### Finding the share of Si replaced by P at which Si (diamond) reaches a chosen lattice parameter a

Calculations with PET-OMAD-S in UPET 0.3.1 are used to find out which share of Si replaced by P brings the lattice parameter a of Si (diamond) to 5.428 Å, to within 0.001 Å. It should be kept in mind that runs are possible only at 0, 1.85, 3.12 and 6.25 %.

A first run is made at 6.25 %, and it gives 5.417 Å. Since the first result was too low and it came from the setting at the very end of the range, the search had to move in the only direction left. This led to 3.12 %, which gave 5.423 Å. A straight line through the last two runs reaches the target at about 0.5 %. The nearest setting available is 0 %, which gives 5.434 Å. A linear estimate from the last two runs gives about 1.7 %. The next run is therefore made at 1.85 %, the nearest available setting, and gives 5.428 Å. With this value inside the tolerance, the search is finished.

To make the steps easier to follow, every run described above is listed in the table below in the order it was made.

```
share replaced (%)  a (Å)
6.25                5.417
3.12                5.423
0                   5.434
1.85                5.428
```